### How the biaxial strain in the (0001) plane sets the in-plane stress of ZnGeN2 (R3m)

The question is simple: for which biaxial strain in the (0001) plane does the in-plane stress of ZnGeN2 (R3m) come to -6.3 GPa, within a margin of 0.6 GPa? Calculations with PBEsol in VASP supply the answer. Any answer has to come from a short list, since runs are available at -1.6, -0.8, +0.8 and +1.6 % and nowhere in between.

The opening run is made at -0.8 % and returns -3.0 GPa. Because more stretching needs more tensile stress, a value that is too high points towards -1.6 %. Running that setting yields -6.1 GPa. This falls within the tolerance of the target, and the search ends after two runs.